### Picking a crystal from crystals that contain potassium by its band gap

Among 11 crystals that contain potassium, we look for one with a band gap of 3.044 eV, to within 0.200 eV. Calculations use HSE06@PBE in GPAW 26.7.0, one candidate per run. Structural relaxation was done beforehand, with PBEsol. For each candidate, the mean atomic mass is known in advance:

| candidate | structure | mean atomic mass (u) |
|---|---|---|
| KHSO4 | P2_1/c | 19.5 |
| KBiS2 | R-3m | 78.0 |
| K3TaNbSbO9 | Amm2 | 43.8 |
| KNO3 | R3m | 20.2 |
| KNaSe | Pnma | 47.0 |
| K3Bi | Fm-3m | 81.6 |
| KClO4 | I4_1/a | 23.1 |
| K4PbI6 | Pbam | 102.3 |
| KPbCl3 | cubic perovskite | 70.5 |
| K3TaNb2O9 | Cmmm | 41.9 |
| KCl | rock salt | 37.3 |

Earlier results for crystals that contain potassium show that those with a higher mean atomic mass mostly have a smaller band gap. We use this to guide the choice.

We start with KCl. Its band gap comes out as 6.524 eV. That result is too high, so a crystal with a higher mean atomic mass comes next: KBiS2, whose mean atomic mass is 78.0 u. It gives 2.144 eV. Drawing a straight line through the two latest results gives a mean atomic mass of about 69.6 u. We take KPbCl3, at 70.5 u the closest of those left, and get 2.524 eV. The result is below the target, which points to a crystal with a lower mean atomic mass. For KNaSe, with a mean atomic mass of 47.0 u, the value obtained is 3.064 eV. That matches the target within the tolerance. This crystal is the one we were looking for.